This section locates the pressure at which the calculated mean nearest-neighbour distance of Al2PN (P-6m2) equals 2.103 Å, within 0.001 Å. All runs use PBE+D3(BJ) in VASP. The accessible settings are restricted to 0, 2, 4 and 6 GPa.

At 0 GPa, the initial calculation yields 2.108 Å. 2 GPa is chosen next because the value is too high and pressure usually brings the atoms closer together. This run gives 2.103 Å. This lies within the tolerance, and the search ends after two runs.